Among 12 films with (001) faces that contain gold, one with a density of states near the Fermi level of 0.31 states/eV per atom is wanted, to within 0.03 states/eV per atom. The density of states near the Fermi level is obtained for each candidate in turn with PBE, using Quantum ESPRESSO. The table below gives the mean nearest-neighbour distance of each candidate, taken from earlier calculations.

```json
[
  {"candidate": "AuSn4(001)", "crystal structure": "–", "film": "10 Å, Sn at the surface", "mean nearest-neighbour distance (Å)": 2.83},
  {"candidate": "Au(001)", "crystal structure": "fcc", "film": "12.5 Å", "mean nearest-neighbour distance (Å)": 2.92},
  {"candidate": "Ni3Au2Sn2(001)", "crystal structure": "C2/m", "film": "15.1 Å", "mean nearest-neighbour distance (Å)": 2.57},
  {"candidate": "In4Au3Sn8(001)", "crystal structure": "–", "film": "10 Å, In at the surface", "mean nearest-neighbour distance (Å)": 2.79},
  {"candidate": "Fe2CuAuP2(001)", "crystal structure": "–", "film": "8 Å, P at the surface", "mean nearest-neighbour distance (Å)": 2.70},
  {"candidate": "Au3Sn8Sb4(001)", "crystal structure": "–", "film": "10 Å, Sb at the surface", "mean nearest-neighbour distance (Å)": 2.84},
  {"candidate": "Ta2Au(001)", "crystal structure": "–", "film": "10 Å, Au at the surface", "mean nearest-neighbour distance (Å)": 2.84},
  {"candidate": "CuAuSn(001)", "crystal structure": "I4/mmm", "film": "19.4 Å", "mean nearest-neighbour distance (Å)": 2.74},
  {"candidate": "CuAuSn2(001)", "crystal structure": "Pnnm", "film": "4.4 Å", "mean nearest-neighbour distance (Å)": 2.68},
  {"candidate": "Fe2CuAuBi2(001)", "crystal structure": "–", "film": "8 Å, Bi at the surface", "mean nearest-neighbour distance (Å)": 2.70},
  {"candidate": "Fe2CuAuSb2(001)", "crystal structure": "–", "film": "8 Å, Sb at the surface", "mean nearest-neighbour distance (Å)": 2.70},
  {"candidate": "Au3Sn8Pb4(001)", "crystal structure": "–", "film": "10 Å, Pb at the surface", "mean nearest-neighbour distance (Å)": 2.84}
]
```

In earlier results for films with (001) faces that contain gold, a lower density of states near the Fermi level was mostly found where the mean nearest-neighbour distance was larger. This relation, limited to films with (001) faces that contain gold, is used to select candidates.

The first candidate is Ni3Au2Sn2(001), with a density of states near the Fermi level of 0.73 states/eV per atom. This is too high, so the next candidate has a larger mean nearest-neighbour distance: Fe2CuAuBi2(001), with 2.70 Å. It gives 1.06 states/eV per atom. This goes against the rule of thumb: Fe2CuAuBi2(001) lies further from the target, showing that mean nearest-neighbour distance is not the whole story. The search goes on. Since the result exceeds the target, Au(001) is chosen next for its larger mean nearest-neighbour distance of 2.92 Å. Its value is 0.33 states/eV per atom. This crystal matches the target within the tolerance and is the one sought.